Finding a crystal with a given elastic constant C33 among crystals that contain bismuth

Goal: among 10 crystals that contain bismuth, find one whose elastic constant C33 is 195.8 GPa within 3.0 GPa. Method: PBE+D3(BJ) calculations in VASP, one candidate after another.

The table below lists the mean nearest-neighbour distance for each candidate. These values come from earlier calculations.

```
candidate,structure,mean nearest-neighbour distance (Å)
ScBiTe2S,R3m,2.8449
BiBrO,P4/nmm,2.6203
Bi2Te2O,P4/nmm,2.7253
BiF5,I4/m,2.0266
BiSbTe3,R3m,3.0630
LiBiSO,P4/nmm,2.3594
InBi,P4/nmm,3.1348
LuBiS2O,P4/nmm,2.4516
BiIO,P4/nmm,2.6917
InBiTeSe2,R3m,2.8510
```

For crystals that contain bismuth, earlier results give a useful rule: when the mean nearest-neighbour distance is larger, the elastic constant C33 is mostly lower. The choice below follows this rule.

1. First, BiBrO is calculated. The result is an elastic constant C33 of 27.5 GPa.
2. Too low. Following the rule of thumb, we pick BiF5, with a smaller mean nearest-neighbour distance of 2.0266 Å. The result is 196.2 GPa.

The result lies within the tolerance around the target, which makes this crystal the answer to the search.